# Target maximum zone-centre phonon frequency without LO shift of NbC (rock salt): determination of the required pressure

At which pressure does the maximum zone-centre phonon frequency without LO shift of NbC (rock salt) come to 549 cm⁻¹, within 1 cm⁻¹? This is answered by PBEsol calculations carried out in VASP. Only 0, 2, 4 and 6 GPa are supported as settings for new runs.

At 0 GPa, a value of 542 cm⁻¹ is obtained. A result below the target was obtained at the very first setting, which lay at one end of the range. Only one direction was therefore left open, and 4 GPa was run next, giving 555 cm⁻¹. The linear estimate based on the last two runs is 2.2 GPa. Taking the nearest available setting, 2 GPa, yields 549 cm⁻¹. This is within the tolerance, and the search ends.